Using r2SCAN+rVV10 in VASP, I looked for the pressure at which the density of TiCoAs (half-Heusler) equals 7.126 g/cm³ to within 0.020 g/cm³. I could only run the calculations at 0, 2.5, 5 and 10 GPa, so the answer has to come from those settings.

At 0 GPa, the result is 7.031 g/cm³. So far the value was too low. It is well established that pressure raises the density, so the next setting to try was 5 GPa, and it gave 7.216 g/cm³. Drawing a straight line through the last two results, I expect the target near 2.6 GPa. I ran the closest available setting, 2.5 GPa, and got 7.126 g/cm³. Since this is within the tolerance, there was no need for another run.